**Step by step: matching a target maximum instantaneous d-shell moment among crystals of three elements**

Our goal is a crystal with a maximum instantaneous d-shell moment of 1.55 μB, within 0.06 μB, chosen from 11 crystals of three elements. The calculations use PBEsol+DMFT in w2dynamics, and we run them for one candidate at a time. Before these calculations, the crystal structures had been relaxed with HSE06. DMFT describes the paramagnet at 600 K.

The table below lists the maximum lasting d-shell moment of each candidate, known from earlier calculations.

| candidate | structure | max. lasting moment of a d shell (μB) |
|---|---|---|
| Mg2NiO3 | Immm | 1.9 |
| NiWO4 | P2/c | 1.9 |
| NiPbO2 | Cmcm | 1.8 |
| Lu2NiO4 | I4/mmm | 1.8 |
| Au2MoO4 | spinel | 0.0 |
| CoAs2O6 | P-31m | 2.9 |
| CaNiO2 | Cmcm | 1.8 |
| NbCuN2 | R-3m | 0.0 |
| La2NiO4 | I4/mmm | 1.8 |
| MgMnF6 | Fm-3m | 2.9 |
| RhSbSe | P2_13 | 0.0 |

When we choose among the candidates, a pattern from earlier results helps. In crystals of three elements, those with a larger maximum lasting d-shell moment mostly also have a larger maximum instantaneous d-shell moment.

First we take La2NiO4, for which the maximum instantaneous d-shell moment is 1.88 μB. The result is above the target. Moving to a smaller maximum lasting d-shell moment leads to Au2MoO4, whose maximum lasting d-shell moment is 0.0 μB. The calculation gives 1.57 μB. The calculation for Au2MoO4 gives 1.57 μB, which is close enough to 1.55 μB. We are done after two runs.